The aim was to find which of 8 films that contain copper had a surface energy of 1.106 J/m², within 0.020 J/m². The surface energy was calculated for one candidate at a time with SevenNet-l3i5+D3(BJ) in SevenNet 0.13.0. The mean nearest-neighbour distance of each candidate was known from earlier calculations and is listed below.

\begin{tabular}{lrrr}
\hline
candidate & crystal structure & film & mean nearest-neighbour distance (Å) \\
\hline
AlCuNCl(11-20) & P3m1 & 6.5 Å & 1.95 \\
LaCuSeO(100) & P4/nmm & 6.0 Å & 2.33 \\
AlInCu2O4(010) & C2/m & 7.5 Å & 1.87 \\
InCuSe2(110) & I-42d & 4.2 Å & 2.44 \\
CuInS2(110) & I-42d & 5.9 Å & 2.29 \\
CuScO2(11-20) & P6\_3/mmc & 6.4 Å & 1.88 \\
Cs2NbCuSe4(100) & Fddd & 7.2 Å & 2.69 \\
InCuO2(11-20) & P6\_3/mmc & 6.6 Å & 1.90 \\
\hline
\end{tabular}

Earlier data on films that contain copper linked a larger mean nearest-neighbour distance with a lower surface energy in most cases. This relation, limited to films that contain copper, directed the search. The first candidate was CuInS2(110), with a calculated surface energy of 0.636 J/m². The result lay below the target. The next candidate, AlInCu2O4(010), had a smaller mean nearest-neighbour distance (1.87 Å) and gave 1.090 J/m². It matched 1.106 J/m² within the tolerance, which identified it as the crystal looked for. The search took two runs.